For Pt (fcc), the aim was to find the share of Pt replaced by Ni at which the density came to 13.1 g/cm³, to within 0.6 g/cm³. This was done by calculations with PBEsol, using VASP 6.6.1. No settings other than 0, 25, 50, 75 and 100 % could be used for the runs.

A first run was made at 25 %. It gave 19.1 g/cm³. As the result lay above the target and the direction was not yet known, a second run was made at 50 %. This gave 16.4 g/cm³. A linear estimate from the last two runs placed the target near 81 %. The run was made at the nearest available setting, 75 %, and gave 13.2 g/cm³. With this value inside the tolerance, the search was complete after three runs.